## Search among crystals of three elements for a chosen minimum direct gap

PBEsol0 calculations in VASP 6.6.1 are used to find, among 13 crystals of three elements, one with a minimum direct gap of 2.4 eV. A result within 0.2 eV counts as a match. Candidates are calculated one by one. The geometries used here come from an earlier relaxation with r2SCAN.

Each candidate is listed below with its mean atomic mass, which is already known.

```json
[
  {"candidate": "LiInO2", "structure": "R-3m", "mean atomic mass (u)": 38.4},
  {"candidate": "NaAuTe4", "structure": "P2/c", "mean atomic mass (u)": 121.7},
  {"candidate": "CuBiBr4", "structure": "R-3m", "mean atomic mass (u)": 98.7},
  {"candidate": "Zn4Se3S", "structure": "P-43m", "mean atomic mass (u)": 66.3},
  {"candidate": "NaMgF3", "structure": "Pnma", "mean atomic mass (u)": 20.9},
  {"candidate": "TiSi3O8", "structure": "Cmmm", "mean atomic mass (u)": 21.7},
  {"candidate": "RbReO4", "structure": "I4_1/a", "mean atomic mass (u)": 55.9},
  {"candidate": "Cu3AsS4", "structure": "Pmn2_1", "mean atomic mass (u)": 49.2},
  {"candidate": "Na4SnO3", "structure": "Cc", "mean atomic mass (u)": 32.3},
  {"candidate": "In3BN4", "structure": "P3m1", "mean atomic mass (u)": 51.4},
  {"candidate": "Hg4Se3S", "structure": "P-43m", "mean atomic mass (u)": 133.9},
  {"candidate": "Nb2MoO8", "structure": "Cmm2", "mean atomic mass (u)": 37.3},
  {"candidate": "MgZn2Te3", "structure": "Cm", "mean atomic mass (u)": 89.6}
]
```

For crystals of three elements, the minimum direct gap mostly falls as the mean atomic mass rises. Earlier results show this. The choice of the next candidate follows it. The first candidate is LiInO2. Its minimum direct gap comes out at 4.7 eV. Above the target. The search turns to Zn4Se3S, whose mean atomic mass is 66.3 u, a higher value. Its result is 3.1 eV. Linear estimate from the last two results: mean atomic mass of about 78.5 u. Nearest remaining candidate: MgZn2Te3, at 89.6 u. Result: 2.7 eV. A linear estimate from the last two results gives a mean atomic mass of about 107.1 u. The closest remaining candidate is CuBiBr4, at 98.7 u. The result is 2.3 eV. The crystal meets the target. No further candidates are needed.